Target band gap: a search among crystals that contain zinc

We are looking among 9 crystals that contain zinc for one with a band gap of 3.62 eV, give or take 0.08 eV. Candidates are calculated one by one with HSE06@PBE in GPAW. All structures used here come from an earlier relaxation with PBE. For reference, the known values of mean atomic mass are:

```
candidate	mean atomic mass (u)
Zn5Ge3O8 (Pm)	42
Mg4ZnO5 (I4/m)	24
Zn2CdO3 (Imm2)	49
Zn3Al2GaTl3O12 (Cm)	54
Zn7HgSe8 (Pm)	81
ZnSe (wurtzite)	72
Zn4Cd4TeSeS6 (Fmm2)	69
MgZnO2 (Cmmm)	30
MgZnO2 (Pmmn)	30
```

Earlier results for crystals that contain zinc show that a higher mean atomic mass mostly goes with a smaller band gap. We use that to guide the choice. We start with Mg4ZnO5. Its band gap is 4.98 eV. Since the value is too high, we try Zn2CdO3, which has a higher mean atomic mass of 49 u. Result: 1.66 eV. Too low. Next is MgZnO2 (Pmmn), whose mean atomic mass is lower at 30 u, and it gives 3.67 eV. The search is done, since this crystal is the match. Total: three runs.